Among 11 crystals that contain cobalt, we want the one that reaches a mean nearest-neighbour distance of 2.5204 Å, within 0.0030 Å. We compute the mean nearest-neighbour distance with EAM in LAMMPS, one crystal after another. For each candidate, the mean atomic mass is already known. Here it is:

```
candidate          mean atomic mass (u)
Co10AgPd3 (Pm)                    72.60
Fe2Co3Ni3 (P4mm)                  58.07
Co3Ni2Cu3 (P2/m)                  60.60
Fe2Co3Pt3 (R3m)                  109.22
FeCo2Ni4Pt (P4mm)                 75.45
Fe2CoAg (Pmmm)                    69.62
CoMo2 (I4/mcm)                    83.61
CoNiPd2 (Cmmm)                    82.62
FeCoNi2 (F-43m)                   58.04
FeCoPt (P3m1)                    103.29
Co5Cu3 (R-3m)                     60.66
```

Here the mean atomic mass helps us. For crystals that contain cobalt, earlier results show that a higher mean atomic mass mostly means a larger mean nearest-neighbour distance, so we pick candidates accordingly.

We begin with Fe2Co3Ni3 and get 2.5074 Å. That is too low, so we pick a crystal with a higher mean atomic mass: Co5Cu3, at 60.66 u, which gives 2.5203 Å. That matches what we want, so this crystal is our answer.